We have 8 crystals that contain sodium and want the one with a band gap of 1.00 eV, allowing 0.10 eV. The band gap is calculated with HSEsol in VASP 6.6.1 for one candidate at a time. The structures used here come from an earlier relaxation with PBEsol.

We already know the mean atomic mass of all candidates. They are listed below.

```
candidate     structure  mean atomic mass (u)
Na3Bi          P6_3/mmc                 69.49
Na3Sb          P6_3/mmc                 47.68
Na3P           P6_3/mmc                 24.99
KNaNb2O6             R3                 34.39
Na2NbSbO6        P4/mmm                 35.66
Na2S       antifluorite                 26.01
NaH           rock salt                 12.00
Na3As          P6_3/mmc                 35.97
```

Earlier results for crystals that contain sodium show that those with a higher mean atomic mass mostly have a smaller band gap. We use this to guide the choice.

We start with NaH. Its band gap is 4.72 eV. Since we are above the target, we move to a higher mean atomic mass and try Na3Sb, with a mean atomic mass of 47.68 u. This gives 1.04 eV. The result is within the tolerance, and this crystal is the one the search was after.